Finding the pressure that gives Si3Ge (P2_1/m) a target lattice parameter b

Calculations with PBE in GPAW 26.7.0 are used to find out at which pressure the lattice parameter b of Si3Ge (P2_1/m) equals 3.8390 Å, to within 0.0030 Å. Calculations are possible at 0, 1.5, 3 and 4.5 GPa. Settings in between these values are not covered.

The first run, at 0 GPa, gives 3.9020 Å. A result that is too high can be corrected with a known relation, namely that pressure usually shortens the lattice parameters. Following it, the search continues at 1.5 GPa, which gives 3.8789 Å. From the last two runs, a linear estimate puts the target at about 4.1 GPa. The run is made at 4.5 GPa, the nearest available setting, and gives 3.8377 Å. The search is complete after three runs, because this value is within the tolerance.